I have 14 crystals of space group Pm to choose from and want one with a density of 8.99 g/cm³, within 0.30 g/cm³. The density is calculated with PBE in the unnamed plane-wave code, candidate by candidate. The following list shows the mean atomic mass of all candidates, which is available before the search begins.

```json
[
  {"candidate": "SiC", "mean atomic mass (u)": 20},
  {"candidate": "NbP", "mean atomic mass (u)": 62},
  {"candidate": "BaBe5H10", "mean atomic mass (u)": 12},
  {"candidate": "HfO2", "mean atomic mass (u)": 70},
  {"candidate": "GeSn2O3", "mean atomic mass (u)": 60},
  {"candidate": "Sn4Se3S", "mean atomic mass (u)": 93},
  {"candidate": "Zr3TiB4", "mean atomic mass (u)": 46},
  {"candidate": "AlN", "mean atomic mass (u)": 20},
  {"candidate": "Pd3PtB2", "mean atomic mass (u)": 89},
  {"candidate": "BeSn2S3", "mean atomic mass (u)": 57},
  {"candidate": "Rb3NaO2", "mean atomic mass (u)": 52},
  {"candidate": "HgTe", "mean atomic mass (u)": 164},
  {"candidate": "Ca2Sn2N", "mean atomic mass (u)": 66},
  {"candidate": "MgH2", "mean atomic mass (u)": 9}
]
```

Within crystals of space group Pm, the earlier data show that a higher mean atomic mass usually means a higher density. This guides which crystal I look at next.

I begin the search with Zr3TiB4 and obtain a density of 5.87 g/cm³. That is too low, so I turn to a crystal with a higher mean atomic mass: Sn4Se3S, whose mean atomic mass is 93 u. It gives 5.58 g/cm³. The rule of thumb fails for Sn4Se3S: its result lies further from the target. So the mean atomic mass is only part of the picture, and I keep searching. Since the value is too low, I choose a crystal with a higher mean atomic mass, namely HgTe at 164 u. Its result is 8.98 g/cm³. This crystal meets the requirement, so no further candidates need to be checked.